### Adjusting biaxial strain in the (001) plane to reach a set effective hole mass for HfTi3O8 (P2/m)

For HfTi3O8 (P2/m), the biaxial strain in the (001) plane that gives an effective hole mass of 2.430 mₑ, within 0.050 mₑ, is sought here with PBEsol in VASP. Calculations can be carried out only at the following settings: -1.5, -1, -0.5 and 0 %.

A first run at 0 % yields 2.164 mₑ.

With the first run at the end of the available range and its result too low, all remaining candidates lie on one side. -0.5 % is tried next and gives 2.289 mₑ.

The last two runs, joined by a straight line, put the target near -1.06 %. -1 % is the closest available setting and gives 2.542 mₑ.

Since -1 % and -0.5 % are adjacent settings whose results enclose the target of 2.430 mₑ, no further setting can be tried, and neither result is within the tolerance. The closest value is 2.542 mₑ, from -1 %. By linear interpolation, the target would be reached at about -0.78 %.